**Matching a wanted minimum direct gap among crystals that contain silicon**

One by one, 8 crystals that contain silicon can be calculated with AM05 in ABINIT. The question is which of them has a minimum direct gap of 1.1 eV, within 0.2 eV. All geometries had first been relaxed with LDA, a different method from the one used here.

The following table lists the known mean atomic mass of each candidate.

```
candidate    structure  mean atomic mass (u)
SiGe              R-3m                 50.36
TiSiO4            Cmmm                 23.32
SiO2          P4_32_12                 20.03
SnSiO4            Cmmm                 35.13
HfSi2O6           C222                 36.74
SiGe          wurtzite                 50.36
SiGe       zinc blende                 50.36
SiGeO4            Cmmm                 27.45
```

Among crystals that contain silicon, a higher mean atomic mass has mostly gone with a smaller minimum direct gap in earlier results, and the search uses this to pick candidates.

First up is HfSi2O6, which gives 5.5 eV.

The value is above the target, so the next choice is SiGe (R-3m), with a higher mean atomic mass of 50.36 u, and it gives 1.0 eV.

The value lies within the tolerance, which makes this crystal the answer to the search.